The aim here is to find the pressure at which the change in volume per atom of InCu2Au (F-43m) reaches -3.5 %, within 0.4 %. This is done with calculations using SevenNet-l3i5 in SevenNet. It should be kept in mind that runs are possible only at 4, 8, 12 and 16 GPa.

A first run is made at 16 GPa, and it gives -10.9 %. Since the first result was too low and it came from the setting at the very end of the range, the search had to move in the only direction left. This led to 8 GPa, which gave -6.2 %. The last two results suggest, using a straight line, that the target lies at about 3.4 GPa. The run at 4 GPa, the nearest available setting, gives -3.4 %. This is within the tolerance of the target, so the search ends here.